For ZrHfSeS3O2 (single layer), the question is what biaxial strain in its plane gives a band gap of 1.93 eV, within 0.04 eV. Runs at different settings were calculated in GPAW with GLLB-SC. The crystal structures used here had been relaxed beforehand with a different method, PBE. Only a fixed set of settings is available for the runs, namely -2, -1, 0, +1 and +2 %.

The search starts at 0 %, where the result is 2.40 eV. The value is above the target. Since a single run does not show the direction, a second run at -2 % is needed, and it gives 1.93 eV. This meets the target of 1.93 eV within the tolerance, and the search ends.